Which of 15 crystals that contain scandium has a volume per atom of 20.37 Å³, to within 0.40 Å³? Candidates are calculated one after another with PBE in the unnamed plane-wave code.

For all candidates, the mean atomic mass is available in advance, as shown below.

| candidate | structure | mean atomic mass (u) |
|---|---|---|
| Sc4AlGaN6 | C2 | 30.0 |
| ScTi3Al12 | P4mm | 32.0 |
| Sc2AlCu | P4/mmm | 45.1 |
| Sc3In2N5 | I4/mmm | 43.5 |
| ScF3 | ReO3 type | 25.5 |
| Sc3GaInN5 | Cm | 38.9 |
| ScGaIn2O6 | P-6m2 | 44.0 |
| ScCoO3 | R-3c | 30.4 |
| Y2Sc3AlN6 | C2 | 35.3 |
| Lu2ScAlO6 | P-6m2 | 51.8 |
| Y3ScCu4 | Im-3m | 70.7 |
| LuSc7Te | P-6 | 68.6 |
| ScNb3Al12 | P4mm | 40.5 |
| Sc2SeO2 | I4/mmm | 40.2 |
| ScTi2V | Pmm2 | 47.9 |

Among crystals that contain scandium, earlier results indicate that a higher mean atomic mass mostly goes with a larger volume per atom. The choice of candidates follows this trend.

Lu2ScAlO6 is taken as the starting candidate, and its volume per atom is found to be 12.52 Å³. With the value too low, Y3ScCu4 is chosen next for its higher mean atomic mass of 70.7 u. The calculation returns 20.18 Å³. This crystal therefore meets the target of 20.37 Å³ within the tolerance and is the one sought.